At which share of S replaced by Se does WS2 (single layer) reach a lattice parameter a of 3.3152 Å, within 0.0070 Å? This is answered with r2SCAN calculations in GPAW 26.7.0. Only the settings 0, 16.7, 66.7, 83.3 and 100 % are available for calculation.

The search starts at 16.7 %, which gives 3.2020 Å.

The value lies too low. To find which way to go, the next run is at 0 %, and it gives 3.1816 Å.

This step went the wrong way. At 66.7 %, on the opposite side, the result is 3.2668 Å.

The target has not yet been reached in this direction. The next run is at 83.3 % and gives 3.2908 Å.

A larger step in the same direction is needed. The run at 100 % gives 3.3144 Å.

The deviation from 3.3152 Å is within the tolerance. In total, the search took five runs.